# Notes on share of Nb replaced by Ta and the target volume per atom of SrNb3C6 (R3m)

Goal for SrNb3C6 (R3m): find the share of Nb replaced by Ta that gives a volume per atom of 12.774 Å³, to within 0.010 Å³. Runs are done in the unnamed code at the PBE level. Runs can be done only at 0, 33.3, 66.7 and 100 %.

The first setting tried is 66.7 %, which gives 12.639 Å³. Too low so far, and one run does not show which way to go. A second run at 0 % gives 12.775 Å³.

This meets the target of 12.774 Å³. Search ends. By interpolation, the 12.774 Å³ mark falls near 0.5 %.